**Which thickness of a film with (010) faces yields the wanted surface energy in TiNbO4 (Cmmm)**

Which thickness of a film with (010) faces gives TiNbO4 (Cmmm) a surface energy of 0.929 J/m²? A deviation of up to 0.030 J/m² is accepted. The surface energy is calculated with PBE in Quantum ESPRESSO. The available settings are 3.4, 6.8, 10.2 and 13.6 Å. No others can be computed.

A first calculation at 10.2 Å gives 0.466 J/m². The value is too low, and one point gives no direction. A second run at 6.8 Å gives 0.467 J/m². The direction was right, the step too small. Next is 3.4 Å, which gives 0.926 J/m². This is within the tolerance. The search ends.

The table lists all runs in the order they were made.

| thickness (Å) | surface energy (J/m²) |
|---|---|
| 10.2 | 0.466 |
| 6.8 | 0.467 |
| 3.4 | 0.926 |